# Setting the volume per atom of Ni2SiGe (Pmc2_1) by adjusting the biaxial strain in the (010) plane

The target is a volume per atom of 13.062 Å³ for Ni2SiGe (Pmc2_1), with a tolerance of 0.020 Å³, and the setting to be varied is the biaxial strain in the (010) plane. The calculations are done with MACE-MPA-0 in MACE. For this question, the available settings are 0, +1, +2 and +3 %. Runs at any setting in between cannot be made.

The search begins at 0 %, where the result is 12.867 Å³. Stretching a crystal usually gives it more volume, as is known from physics. With the current value too low, this fixes the side on which the next setting lies, and +2 % was therefore run. Its result was 13.075 Å³. With this result the target of 13.062 Å³ is met within the tolerance, and the search ends.